Which pressure gives NbSnSe2S2 (P3m1) a mean nearest-neighbour distance of 2.54 Å, within 0.01 Å? To find out, we ran PBE+D3(BJ) calculations in VASP at several settings. We were able to run the calculations at 0, 2, 4 and 8 GPa, and at no other settings.

The initial setting is 0 GPa, and it gives 2.58 Å.

Because pressure usually brings the atoms closer together, a result that is too high tells us which side of the range to try next. We therefore choose 4 GPa and obtain 2.56 Å.

Based on a linear estimate through the last two runs, the target should lie at about 8.0 GPa. At 8 GPa, the nearest available setting, the result is 2.54 Å.

The result is close enough to the target of 2.54 Å, and the search stops after three runs.